We determine the share of As replaced by Se at which the lattice parameter c of Ga3AlAs4 (Cm) reaches 7.030 Å within 0.003 Å, using PET-OMat-S calculations in UPET. Calculations are available only at the following settings: 0, 6.25, 12.5 and 25 %.

The search starts at 25 %, giving 7.113 Å. With the first result, obtained at the end of the range, exceeding the target, the remaining candidates all lie on one side. 6.25 % follows and yields 7.036 Å. The change was in the right direction but insufficient. Continuing to 0 % gives 7.021 Å. No available setting reproduces 7.030 Å within the tolerance. The results for 0 % and 6.25 %, which are neighbours, lie on either side of it. Of the two, 6.25 % is closer, at 7.036 Å. A linear estimate between them gives about 3.8 %.